Dependence of the band gap of Cs2Au2Br5Cl (Fmm2) on biaxial strain in the (001) plane

The biaxial strain in the (001) plane at which the band gap of Cs2Au2Br5Cl (Fmm2) reaches 1.12 eV, within 0.02 eV, is sought by calculations with HSE06@PBE in GPAW. All structures had previously been relaxed using PBE. The available settings are limited to -1.5, 0, +1.5 and +3 %.

The initial calculation is performed at 0 % and yields 1.31 eV.
The value lies above the target. To establish the direction, a further run is made at -1.5 %, which gives 1.12 eV.
This lies within the tolerance of the target, and the search is stopped here.